Which of 10 films with (100) faces has an electron affinity of 4.31 eV, within 0.10 eV? The candidates are calculated one by one with PBEsol in ABINIT 10.8.3.

Earlier calculations provide the band gap for each candidate, as given in the following table.

| candidate | crystal structure | film | band gap (eV) |
|---|---|---|---|
| BaSrH2Cl2(100) | – | 9 Å, Sr at the surface | 3.85 |
| Sc2GeTe3Se(100) | Imm2 | 8.6 Å | 0.37 |
| SiGeO4(100) | P2_1 | 4.4 Å | 4.24 |
| BaHCl(100) | – | 9 Å, Ba at the surface | 3.50 |
| HfTiO4(100) | C2 | 7.3 Å | 3.16 |
| Si5C(100) | Imm2 | 3.5 Å | 0.84 |
| Ga5SbP4(100) | I-4m2 | 7.9 Å | 0.47 |
| Sc2GeS4(100) | I-4m2 | 7.8 Å | 0.61 |
| TeSe(100) | C2 | 22.3 Å | 0.25 |
| LiAgSe(100) | P2_1 | 8.2 Å | 1.62 |

The choice is guided by earlier results for films with (100) faces, in which those with a larger band gap mostly have a smaller electron affinity. The first crystal calculated is Ga5SbP4(100), with the result 4.18 eV. With the value too low, TeSe(100) is chosen next for its smaller band gap of 0.25 eV. Its result is 4.86 eV. This is too high, so a crystal with a larger band gap is taken next: Sc2GeTe3Se(100), whose band gap is 0.37 eV. It gives 4.25 eV. This crystal is the one looked for, and no further candidates need to be examined.